# Finding the pressure at which GaAlN2 (P3m1) reaches a target band gap

We sought the pressure at which the band gap of GaAlN2 (P3m1) reaches 4.31 eV, within 0.01 eV, using HSE06@PBE calculations in GPAW. Structural relaxation had been carried out beforehand with PBEsol. Only the settings 0, 2.5, 5 and 7.5 GPa are accessible in the present set of runs.

We started at 2.5 GPa, which gives 4.21 eV. This is too low. Since one run does not show which direction to take, a second run was made at 0 GPa, giving 4.11 eV. Linear estimation from the last two results places the target near 5.0 GPa, so we ran 5 GPa, which yields 4.31 eV. This lies within the tolerance, and the search for 4.31 eV ended after three runs.

All calculations from this search appear in the following table, in the order in which they were run.

| pressure (GPa) | band gap (eV) |
|---|---|
| 2.5 | 4.21 |
| 0 | 4.11 |
| 5 | 4.31 |